Calculations with the unnamed code, using r2SCAN+D3(BJ), are performed candidate by candidate in order to find which of 11 crystals of space group P-3m1 that contain tellurium has a mean nearest-neighbour distance of 2.99 Å, within 0.02 Å. The mean atomic mass is already known for every candidate and is listed in the following table.

```
candidate	mean atomic mass (u)
Bi3Te2S	152.37
NbTeSe	99.83
Sb2Te	123.71
Pt2TeS3	102.32
W2Te3Se	138.24
ZrTeSe	99.27
Ga4Te3Se	92.58
PdTeSe	104.33
PtTeS	118.25
ZrSnTe4	120.06
Zr2Te3Se	107.37
```

In earlier results for crystals of space group P-3m1 that contain tellurium, the mean atomic masses and mean nearest-neighbour distances have mostly risen together, a higher mean atomic mass usually meaning a larger mean nearest-neighbour distance. The selection follows this pattern. We begin with PdTeSe, which gives 2.61 Å. As the result falls short of the target, the next candidate should have a higher mean atomic mass. W2Te3Se, with 138.24 u, yields 2.66 Å. The next candidate, Bi3Te2S, has a higher mean atomic mass, namely 152.37 u, since the last result was too low. Its value is 2.99 Å. As the value lies within the tolerance of the target, this crystal is the one sought, found after three runs.